For Na2SiO3 (Cmc2_1), the biaxial strain in the (010) plane giving a strain normal to the plane of -2.0 % within 0.2 % is located by calculations with PBEsol in VASP 6.6.1. Calculations are available only at the following settings: -2.4, -1.2, +1.2 and +2.4 %.

The first run, at -1.2 %, gives 1.0 %. It is known that a crystal that is stretched in a plane usually gets thinner across it. As the value was too high, the search moved to +2.4 %, and the result was -2.0 %. The result agrees with the target of -2.0 % within the tolerance, so no further runs were made.